## Screening crystals with the zinc-blende structure for a given lattice thermal conductivity at 300 K

The lattice thermal conductivity at 300 K of 8 crystals with the zinc-blende structure is calculated one candidate after another with PET-MAD-S 1.6+D3(BJ) in UPET 0.3.1, until one is within 4 W/(m K) of 45 W/(m K). Values of the Debye temperature from earlier calculations are available for the candidates and are summarised below.

| candidate | elastic Debye temperature (K) |
|---|---|
| CdSe | 177 |
| InP | 282 |
| AlP | 546 |
| SiC | 1105 |
| AlSb | 268 |
| CdTe | 140 |
| AlAs | 383 |
| ZnO | 381 |

The choice was guided by earlier results for crystals with the zinc-blende structure, in which a higher Debye temperature mostly comes with a higher lattice thermal conductivity at 300 K.

Starting with ZnO, the calculated lattice thermal conductivity at 300 K is 64 W/(m K).

The value is above the target, and InP, with a lower Debye temperature of 282 K, is tried next. It gives 71 W/(m K).

The value for InP is further from the target than expected from its Debye temperature, which shows that Debye temperature is not all that counts. Since the value is too high, the next candidate should have a lower Debye temperature. AlSb (268 K) is chosen and gives 43 W/(m K).

This is the crystal being searched for, and the search ends after three runs.